## The Debye temperature across crystals that contain antimony and the search for a chosen value

The aim is to identify, among 12 crystals that contain antimony, one with a Debye temperature of 326.6 K within 5.0 K, and to this end the candidates are calculated one at a time with PET-MAD-S 1.6 in UPET 0.3.1. The mean atomic mass of each candidate is already known and is listed in the table below.

| candidate | structure | mean atomic mass (u) |
|---|---|---|
| GaSb | Cmcm | 95.74 |
| Cu12Sn3Sb | Fmm2 | 77.53 |
| Al4SbAs3 | P3m1 | 56.81 |
| Al3SbAsP | Imm2 | 51.43 |
| RuSb4 | P2_1/c | 117.62 |
| Ga3InSb2As2 | Fmm2 | 89.67 |
| In10SbAs6P3 | P1 | 90.62 |
| In2AuSb3 | P-3m1 | 131.98 |
| BaLiSb | P-6m2 | 88.68 |
| Ga4SbAs4N | R3m | 71.43 |
| Al2Ga2SbAs3 | P3m1 | 67.49 |
| NaCu2SbS4 | I-42m | 50.01 |

Among crystals that contain antimony, a higher mean atomic mass has mostly gone together with a lower Debye temperature in earlier results, which provides a guide for the search.

The first candidate is In10SbAs6P3, and its Debye temperature is calculated to be 238.5 K.

Since this is too low, a crystal with a lower mean atomic mass is taken next: Al4SbAs3, with a mean atomic mass of 56.81 u, which gives 345.8 K.

A straight line through the last two results puts the target at a mean atomic mass of about 62.86 u. Among the remaining candidates, Al2Ga2SbAs3 comes nearest, with 67.49 u, and it gives 323.6 K.

With this result, the crystal in question is identified as the one that was sought, after three runs in total.